**Tuning the mean nearest-neighbour distance of ZrMoN2 (R-3m) by pressure**

The pressure is sought at which the mean nearest-neighbour distance of ZrMoN2 (R-3m) comes to 2.188 Å, to within 0.002 Å. Runs use PBEsol with GPAW. The answer is limited to the computed settings, which are 0, 5, 10 and 20 GPa.

At 0 GPa, the starting point, the result is 2.201 Å.

The last result is too high. As pressure usually brings the atoms closer together, the next candidate is 10 GPa, whose run gives 2.178 Å.

By linear estimate from the last two runs, the target lies near 5.7 GPa. The run at 5 GPa, the closest setting available, gives 2.189 Å.

This value is close enough to 2.188 Å, so no further runs are needed. Total: three runs.